## A search for a target volume per atom of Li (fcc) by adjusting the biaxial strain in the (111) plane

At which biaxial strain in the (111) plane does the volume per atom of Li (fcc) come to 21.57 Å³, within 0.05 Å³? This is answered with calculations using MEAM in LAMMPS. The choice is limited to 0, +1, +2 and +3 %, because runs were possible only at these settings.

A first run at 0 % results in 21.25 Å³.

Up to this point the value was too low. It is known that stretching a crystal usually gives it more volume, so the search moved to +2 % and obtained 21.87 Å³.

A linear estimate based on the last two runs points to about +1.0 %. We therefore run at +1 %, the closest available setting, and obtain 21.57 Å³.

The result lies close enough to 21.57 Å³ to count as a match, and the search stopped here.